Search over the biaxial strain in the (100) plane for a target mean nearest-neighbour distance in PdRuGe2 (Pmn2_1)

Objective: the biaxial strain in the (100) plane at which PdRuGe2 (Pmn2_1) has a mean nearest-neighbour distance of 2.4899 Å, to within 0.0010 Å. Method: PBE as implemented in SIESTA 5.4.2. Calculations are available only at the following settings: -1.5, -0.75, 0, +0.75 and +1.5 %.

An initial run at 0 % gives 2.5042 Å. The current value is too high. Since stretching a crystal usually moves its atoms apart, the next run uses -1.5 % and gives 2.4904 Å. This meets the target of 2.4899 Å within tolerance, and the search stops.